### A crystal with a set Debye temperature, sought among crystals that contain phosphorus

Which of 10 crystals that contain phosphorus has a Debye temperature of 434.41 K, to within 10.00 K? To answer this, the Debye temperature is calculated for one candidate at a time, with MACE-MPA-0 in MACE.

Previous calculations provide the mean nearest-neighbour distance of each candidate, and the table below gathers them together.

```
candidate,mean nearest-neighbour distance (Å)
Al2GaIn2P5 (Cm),2.42
ZrHf3PC3 (Pmmm),2.34
Ga3InSbP3 (R3m),2.47
AlIn3SbAs2P (Pm),2.56
Al5SbP4 (I-4),2.41
Zn3AsP (Cmme),2.49
GaIn5As3P3 (Cm),2.55
B4PN3 (Cm),1.63
MnWAsP (P3m1),2.36
Ga6Sb2P3N (P3m1),2.34
```

Since earlier results for crystals that contain phosphorus show the Debye temperature mostly to be lower when the mean nearest-neighbour distance is larger, the candidates are chosen with this in mind.

The search begins with AlIn3SbAs2P, for which the calculation gives 237.37 K. The result is below the target. We therefore move to a smaller mean nearest-neighbour distance and take MnWAsP (2.36 Å), which gives 429.44 K. That matches the target, 434.41 K, and the search ends here.